Tuning BaO (rock salt) to a target mean nearest-neighbour distance by way of the share of Ba replaced by Sr

The question is at which share of Ba replaced by Sr the mean nearest-neighbour distance of BaO (rock salt) comes to 2.71 Å, within 0.01 Å. It is settled by MACE-MPA-0 calculations run in MACE. Calculations are available at 0, 25, 50, 75 and 100 % and at no other settings.

Starting at 25 %: 2.75 Å. The result lies above the target, so a second run at 75 % is needed to find the direction. It gives 2.66 Å.

The last two runs give a linear estimate of about 47 %. Nearest available: 50 %, with 2.70 Å. Close enough to 2.71 Å, and the search stops here.